The question was which of these 11 films with (001) faces reaches an ionisation energy of 7.0 eV, give or take 0.1 eV. I worked through them one by one with PBE in GPAW.

From earlier calculations, the mean nearest-neighbour distance of each candidate is already known:

| candidate | crystal structure | film | mean nearest-neighbour distance (Å) |
|---|---|---|---|
| Rb2K3F5(001) | – | 14 Å, Rb at the surface | 2.708 |
| AlPO4(001) | P2_1 | 13.5 Å | 1.584 |
| ZrGeO4(001) | I4_1/a | 10.7 Å | 1.857 |
| SrTe2(001) | Pa-3 | 7.9 Å | 2.956 |
| CaMgZnO3(001) | – | 9 Å, Ca at the surface | 2.126 |
| GeO2(001) | rutile | 8.7 Å | 1.845 |
| CsCl(001) | rock salt | 7.1 Å | 3.452 |
| ZnBi(001) | Pbca | 8.5 Å | 2.670 |
| HfNF(001) | P-1 | 5.3 Å | 2.030 |
| ZrGeSO3(001) | – | 11 Å, S at the surface | 1.935 |
| CdSbS2Cl(001) | Pnma | 12.8 Å | 2.508 |

Among films with (001) faces, a larger mean nearest-neighbour distance has mostly gone with a lower ionisation energy in earlier results. I let that steer which candidate to try.

The first crystal I calculated was ZrGeSO3(001), which gave 6.0 eV. As the last result was too low, the search moved to a smaller mean nearest-neighbour distance and took AlPO4(001) (1.584 Å), giving 7.8 eV. Joining the last two results with a straight line, I expected the target at a mean nearest-neighbour distance of roughly 1.740 Å. So I took GeO2(001) (1.845 Å) and got 7.0 eV. So this is the crystal I was looking for, and I stopped after three runs.